Matching a target minimum direct gap within crystals that contain zinc

Task: among 10 crystals that contain zinc, find one with a minimum direct gap of 2.85 eV, within 0.08 eV. Method: r2SCAN. Program: VASP. One candidate per run. The formation energy of every candidate is known from earlier calculations:

| candidate | structure | formation energy (eV/atom) |
|---|---|---|
| MgZnTe2 | Cm | -0.7974 |
| TiZnN2 | I-42d | -1.0878 |
| ZnIn4As4S | R3m | -0.4519 |
| Zn5HgS6 | P3m1 | -0.8286 |
| Ca3Zn2CdSe3S3 | P31m | -1.4392 |
| Zn2Cd3HgTe6 | Cm | -0.4830 |
| MgZn3O4 | P-4m2 | -1.9669 |
| MgZnSe2 | I-42d | -1.1471 |
| Ca2ZnAs2 | I4/mmm | -1.0005 |
| Mg4ZnCdO6 | P-3m1 | -2.4635 |

Earlier data on crystals that contain zinc: formation energy and minimum direct gap mostly move in opposite directions. So a higher formation energy points to a smaller minimum direct gap. This guides the selection.

The first candidate, Zn2Cd3HgTe6, gives 0.82 eV. This is too low. The next choice is MgZn3O4, whose formation energy is lower, at -1.9669 eV/atom. It gives 1.70 eV. Below the target. Next candidate: Mg4ZnCdO6, with a lower formation energy of -2.4635 eV/atom. Result: 2.81 eV. It meets the target of 2.85 eV within the tolerance. The search stops after three runs.